Screening crystals that contain hafnium for a chosen effective hole mass

The question is which of 9 crystals that contain hafnium has an effective hole mass of 0.55 mₑ. A tolerance of 0.05 mₑ is allowed. Each candidate is calculated one at a time with rSCAN in VASP 6.6.1.

Each candidate's band gap was calculated before. The values are listed here.

```
candidate,band gap (eV)
Hf3Si5C8 (P-4),0.8
SrHfO3 (I4/mcm),4.7
HfSi3O8 (C2/m),4.1
Hf2GeSnO8 (Cmm2),3.2
HfTiPb2O6 (R3m),2.9
HfTiPb2O6 (P4mm),2.8
BaHf2PbO6 (Amm2),4.2
HfPtGe (half-Heusler),1.3
HfO2 (Pnma),3.9
```

The choice rests on earlier results for crystals that contain hafnium. There, a larger band gap mostly comes with a larger effective hole mass.

The search begins with HfTiPb2O6 (R3m). It gives 0.64 mₑ. The result lies above the target. So we move to a smaller band gap. HfTiPb2O6 (P4mm), with 2.8 eV, gives 0.55 mₑ. This matches the target of 0.55 mₑ. The crystal sought is found after two runs.